## The biaxial strain in the (010) plane at which InOF (Fddd) reaches a target band gap

At which biaxial strain in the (010) plane does the band gap of InOF (Fddd) come to 2.77 eV, within 0.01 eV? We determine this with HSE06@PBE in GPAW. A relaxation with PBE provides the crystal structures used here. Only the settings -0.75, 0, +0.75 and +1.5 % are open to calculation.

The search begins at 0 %, where the result is 2.86 eV.

To find the direction from a value that is too high, we add a run at +0.75 %, which yields 2.77 eV. This is close enough to the target of 2.77 eV, which ends the search after two runs.